To find the biaxial strain in the (001) plane that gives ZnS (zinc blende) a strain normal to the plane of -2.6 % (within 0.3 %), I ran MACE with MACE-MPA-0 at several settings. Keep in mind that the settings are limited to -2, -1, +1 and +2 %.

The starting point was +1 %, which gave -1.3 %. The value is too high. From physics, a crystal that is stretched in a plane usually gets thinner across it. So the next run uses +2 %. The result is -2.6 %. This lies within the tolerance of the target. The search took two runs.